Using PBEsol in Quantum ESPRESSO, we search 13 films that contain cadmium for one with an ionisation energy of 5.113 eV, allowing a deviation of 0.040 eV. Candidates are calculated one at a time.

We start from the band gap of each candidate, which earlier calculations have already provided:

```
candidate           crystal structure                    film  band gap (eV)
La2CdSnO6(001)                 P2_1/c                  12.0 Å            1.7
CdHg2Te3(11-20)                  P3m1                   4.6 Å            1.5
Zn3CdO4(11-20)                   P3m1                   6.6 Å            1.1
MgZn3Cd2S6(10-10)                P31m                  17.6 Å            2.1
Cd3Hg2Se5(100)                  I-4m2                   4.3 Å            1.5
CdSe(110)                 zinc blende                  10.8 Å            1.2
CdPbTeSe(11-20)                   R3m                   4.3 Å            1.5
Zn4CdSeS4(11-20)                  R3m                   7.8 Å            2.1
CdGeAsP(11-20)                    R3m                   8.2 Å            0.4
Cd2SeS(11-20)                       –  8 Å, Se at the surface            1.8
Cd2As2O7(110)                    C2/m                  10.9 Å            1.9
Cd5Te4Se(100)                   I-4m2                   4.5 Å            1.7
Zn3Cd2Se2S3(11-20)                R3m                   6.0 Å            2.1
```

Earlier results for films that contain cadmium show that those with a larger band gap mostly have a higher ionisation energy. We use this to guide the choice of the next candidate.

First, we calculate Cd2As2O7(110). The result is 7.275 eV.

That is too high. Moving to a smaller band gap, we take CdGeAsP(11-20), whose band gap is 0.4 eV. Its result is 5.083 eV.

Since this is close enough to 5.113 eV, we have found the crystal and stop here after two runs.